# Finding the strain along [1-100] under uniaxial stress that gives CdSe (wurtzite) a prescribed transverse strain

The question to be answered is at which strain along [1-100] under uniaxial stress the transverse strain of CdSe (wurtzite) reaches -0.9 %, within 0.1 %. It is answered by calculations with PBEsol in the unnamed code. It is assumed that runs are possible at -2.4, -1.2, +1.2 and +2.4 % and at no other settings.

First, the calculation is carried out at +1.2 %. The result is -0.4 %.
It is known that a crystal that is stretched in one direction usually shrinks across it. With the current value too high, the setting is therefore moved to +2.4 %, and -0.9 % is obtained.
This is within the tolerance, and the search is ended.